### Finding the biaxial strain in the (001) plane that gives NiGe (Pnma) a chosen density

At which biaxial strain in the (001) plane does the density of NiGe (Pnma) reach 8.374 g/cm³, within 0.010 g/cm³? We answer this with PBEsol calculations in VASP. The calculations cover only the settings -3.6, -2.4, -1.2 and 0 %.

We start the search at 0 %, which gives 8.312 g/cm³. The value so far is too low. Since stretching a crystal usually lowers its density, the next run moves to -1.2 %, which gives 8.380 g/cm³. This lies within the tolerance, and the search ends after two runs. The runs, interpolated, give 8.374 g/cm³ exactly at about -1.09 %.